Crystals of space group P-6m2 that contain nitrogen: screening by c-axis thermal expansion coefficient at 300 K

This entry searches 10 crystals of space group P-6m2 that contain nitrogen for a c-axis thermal expansion coefficient at 300 K of 6.5 ×10⁻⁶/K within 0.1 ×10⁻⁶/K. Each candidate is calculated in turn with PBEsol in VASP. Earlier calculations give the Debye temperature of each candidate, listed below.

```
candidate	elastic Debye temperature (K)
Ta2NbN3	656.5
ZrHfN2	574.4
TiNbN2	795.8
TiWN2	723.8
VWN2	712.7
ZrTiN2	721.1
Ta2MoN3	597.2
TiMoN2	858.6
Ta2VN3	684.6
NbVN2	873.7
```

Within crystals of space group P-6m2 that contain nitrogen, earlier data link a higher Debye temperature with a smaller c-axis thermal expansion coefficient at 300 K in most cases. This guides the choice, and the rule is not applied beyond crystals of space group P-6m2 that contain nitrogen. NbVN2 comes first and gives 3.7 ×10⁻⁶/K. Below target, so a lower Debye temperature is needed. Ta2NbN3, at 656.5 K, gives 3.9 ×10⁻⁶/K. The next candidate, ZrHfN2, has a lower Debye temperature of 574.4 K and gives 6.5 ×10⁻⁶/K. This crystal is the one sought, and the search ends after three runs.